**Crystals that contain oxygen with a prescribed elastic constant C33**

Problem: which of 13 crystals that contain oxygen has an elastic constant C33 of 213.5 GPa, within 8.0 GPa? The elastic constant C33 is calculated with PBE in the unnamed plane-wave code, one candidate at a time.

For each candidate, the formation energy is already available from previous calculations:

```
candidate,structure,formation energy (eV/atom)
Al3GaO6,R3,-2.679
Zn2GeSnO6,R3,-1.491
ScGaIn2O6,P-6m2,-2.078
GaIn3O6,R-3,-1.567
Al3BiO6,R3,-2.390
ZnIn2SiO6,P-6m2,-1.626
Ba2ScTaO6,P4/mmm,-3.135
ZnCuO2,P-4m2,-0.857
YGaIn2O6,P-6m2,-1.993
RuBiO3,R3c,-0.891
ZnCdGe2O6,R3,-1.459
SrGe2PbO6,P4/mmm,-1.717
LiBiO3,R-3c,-1.175
```

In earlier results for crystals that contain oxygen, the formation energy and the elastic constant C33 mostly move in opposite directions: a higher formation energy, a lower elastic constant C33. This trend guides the search among the candidates.

ZnCuO2 is calculated first and gives 162.6 GPa.

Too low. Next is a crystal with a lower formation energy, namely LiBiO3 (−1.175 eV/atom), which gives 157.4 GPa.

LiBiO3 breaks the rule of thumb: its result is further from the target. Other factors than the formation energy matter here. The search continues. To raise the result, ZnIn2SiO6 is taken next, with a lower formation energy of −1.626 eV/atom. It gives 93.0 GPa.

The result for ZnIn2SiO6 moved away from the target, against the rule of thumb. The formation energy is therefore not all that counts. The search continues. Since the value is below the target, we move to a lower formation energy and take Al3BiO6, whose formation energy is −2.390 eV/atom. The result is 291.8 GPa.

The linear estimate from the last two results is a formation energy of about −2.089 eV/atom. The closest remaining candidate is ScGaIn2O6, at −2.078 eV/atom, which gives 243.3 GPa.

A line through the last two points meets the target at a formation energy of about −1.886 eV/atom. YGaIn2O6, with −1.993 eV/atom, lies closest and yields 209.3 GPa.

YGaIn2O6 meets the target with 209.3 GPa, after six runs.